A wanted density among crystals of space group P4mm that contain fluorine

Among 11 crystals of space group P4mm that contain fluorine, which one comes to a density of 2.996 g/cm³, within 0.400 g/cm³? To find out, PBE calculations are run in VASP 6.6.1, one crystal at a time. Below, the candidates are listed with their known mean atomic masses.

| candidate | mean atomic mass (u) |
|---|---|
| Li3SeF | 23.76 |
| ScTa3F | 121.36 |
| Sc3ZrF2 | 44.01 |
| WF3 | 60.21 |
| B3F2 | 14.09 |
| DyMgF | 68.60 |
| Si4B5F | 18.54 |
| KF | 29.05 |
| HfH3F | 40.10 |
| TaF | 99.97 |
| WCl3F2 | 54.70 |

For crystals of space group P4mm that contain fluorine, earlier results suggest that mean atomic mass and density rise together: a higher mean atomic mass usually means a higher density. This is how the candidates are chosen.

The search begins with Sc3ZrF2, whose density is 4.025 g/cm³.

Above the target. Next is KF, with a mean atomic mass of 29.05 u, which is lower. The calculation gives 2.787 g/cm³.

The result is within the tolerance. This is the crystal we were searching for.